This entry searches for the share of P replaced by As at which GaIn3P4 (Amm2) has an estimated Vickers hardness of 4.3 GPa, within 0.1 GPa. All runs use MACE-MPA-0+D3(BJ) in MACE. Runs are available only at 0, 25, 50, 75 and 100 %.

Run 1 at 0 % gives 4.8 GPa. First run: extreme setting, value too high. Remaining settings lie on one side. Run at 50 % gives 3.9 GPa. A straight line through the two latest runs meets the target at about 28 %. At 25 %, the nearest setting, the run gives 4.3 GPa. This is within the tolerance. The search ends.

All runs are listed below in the order in which they were made.

| share replaced (%) | estimated Vickers hardness (GPa) |
|---|---|
| 0 | 4.8 |
| 50 | 3.9 |
| 25 | 4.3 |